Calculations with MACE-MPA-0 in MACE are used to find out at which strain along [001] under uniaxial stress the mean nearest-neighbour distance of Ti3PtSi4 (Pm) equals 2.468 Å, to within 0.001 Å. Calculations are possible at -4.5, -3, -1.5 and 0 %. Settings in between these values are not covered.

Starting at −4.5 %, the calculation returns 2.481 Å. With the first run at the edge of the available settings already too high, the search can only continue in one direction. It proceeds to −1.5 %, where the result is 2.468 Å. This result is within the tolerance, so the search ends here.